Searching crystals that contain silicon for a target formation energy

This memo tracks a search through 12 crystals that contain silicon for a formation energy of -0.3490 eV/atom, within 0.0400 eV/atom. Each candidate is run separately with PET-OMat-S in UPET 0.3.1. From earlier calculations, the candidates have the following values of mean nearest-neighbour distance:

```
candidate	structure	mean nearest-neighbour distance (Å)
Si5C3	Pmm2	1.96
VW2Si3Ge3	I4mm	2.61
ZrSi3Ge3C	Pmm2	2.20
CdSiTeC	P3m1	2.13
Si4Ge3SnC8	R3m	1.93
ZrHfW2Si4	Pm	2.55
ZrSi2	I4/mmm	2.68
Hf2Si2Ge3C	Amm2	2.21
HfNiSi2	Pmm2	2.45
CeFeNiSi	Cmcm	2.47
Si3Ge2PbC2	P3m1	2.18
TiVSi2	Pmmm	2.55
```

Earlier results for crystals that contain silicon show that a larger mean nearest-neighbour distance mostly goes with a lower formation energy. We use that to guide the choice.

Starting with CdSiTeC, we get a formation energy of 0.6278 eV/atom. Too high. Next is ZrSi2, whose mean nearest-neighbour distance is larger at 2.68 Å, and it gives -0.3997 eV/atom. From the last two runs, a linear estimate suggests a mean nearest-neighbour distance near 2.65 Å. VW2Si3Ge3 is closest among the rest at 2.61 Å, and it comes out at -0.1470 eV/atom. Closing note on this search. The results so far, read together with the guiding rule, put the mean nearest-neighbour distance of the wanted crystal between 2.61 Å and 2.68 Å. Among the candidates not yet tried, none has a mean nearest-neighbour distance in that range. Nearest so far: -0.3997 eV/atom, for ZrSi2.